# A crystal with a set entropy at 298 K among crystals that contain tungsten

Candidates: 12 crystals that contain tungsten. Wanted: an entropy at 298 K of 35 J/(K·mol of atoms), tolerance 1 J/(K·mol of atoms). The entropy at 298 K is computed candidate by candidate with PBEsol in VASP.

Known mean nearest-neighbour distances from earlier calculations, listed by candidate:

| candidate | structure | mean nearest-neighbour distance (Å) |
|---|---|---|
| WP | I4_1md | 2.4473 |
| Al3W2 | I4/mmm | 2.6470 |
| CrW | CsCl type | 2.5943 |
| FeW2B2 | Immm | 2.0958 |
| WSiC2 | P6_3mc | 1.9282 |
| TaW | CsCl type | 2.7794 |
| NbW2 | I4/mmm | 2.7452 |
| VW | CsCl type | 2.6413 |
| RuWSi | half-Heusler | 2.5003 |
| TaW | Fd-3m | 2.7782 |
| NbWC | P4/nmm | 2.0930 |
| BaW2PbO8 | I-4 | 1.9410 |

Among crystals that contain tungsten, a larger mean nearest-neighbour distance mostly goes with a higher entropy at 298 K. This is known from earlier results. The search uses it to pick candidates. VW is calculated first. It gives 29 J/(K·mol of atoms). The result is below the target. TaW (CsCl type) has a larger mean nearest-neighbour distance (2.7794 Å) and is tried next. It gives 35 J/(K·mol of atoms). This crystal fits. The search is complete after two runs.